For CaF2 (fluorite), at which pressure does the band gap come to 7.94 eV within 0.03 eV? This is settled by r2SCAN calculations in the unnamed code. Worth bearing in mind that runs are limited to -1, 0, 1.8 and 45 GPa.

A first calculation at 1.8 GPa comes out at 8.15 eV. As the value is too high and a single run gives no direction, the next run is at 45 GPa. It comes out at 9.52 eV. By a linear estimate the target sits at about -4.8 GPa, so the next run is at the nearest available setting, -1 GPa. Result: 7.96 eV. Inside the tolerance, so no further runs are needed. Three runs in all.

Table of runs below, listed in the order they were carried out.

\begin{tabular}{lr}
\hline
pressure (GPa) & band gap (eV) \\
\hline
1.8 & 8.15 \\
45 & 9.52 \\
-1 & 7.96 \\
\hline
\end{tabular}